# Adjusting the volume per atom of Zn3Ni10Si3 (Amm2) by varying the biaxial strain in the (010) plane

In this example we ask at which biaxial strain in the (010) plane the volume per atom of Zn3Ni10Si3 (Amm2) reaches 10.97 Å³, within 0.01 Å³. We answer the question with calculations using PBEsol in VASP 6.6.1. It should be kept in mind that runs are possible at -0.75, 0, +0.75 and +1.5 % and at no other settings.

A first calculation is made at 0 %. The result is 10.93 Å³.
The value so far is too low. We know that stretching a crystal usually gives it more volume, so the next setting to try is +1.5 %. It gives 11.00 Å³.
Assuming a straight line through the two most recent points, we expect the target at about +0.86 %. The run at +0.75 %, the nearest available setting, gives 10.97 Å³.
The value agrees with the target of 10.97 Å³ within the tolerance, which concludes the search after three runs.

All of the calculations described above are gathered below, listed in the order in which they were made.

```
strain (%),volume per atom (Å³)
0,10.93
1.5,11.00
0.75,10.97
```